The task is to find the strain along [110] under uniaxial stress at which Al2GaInSb4 (P-4m2) has a mean nearest-neighbour distance of 2.7195 Å, within 0.0007 Å. The runs use PBE in VASP. The calculations can be done at -2, -1, 0, +1 and +2 % and at no other setting.

The first run is at 0 %. It gives 2.7222 Å. Because stretching a crystal usually moves its atoms apart and the current value is too high, the next setting to try is -1 %. This yields 2.7190 Å.

This meets the target: -1 %, with 2.7190 Å. It took two runs. By interpolation, the value would be exactly 2.7195 Å at about -0.84 %.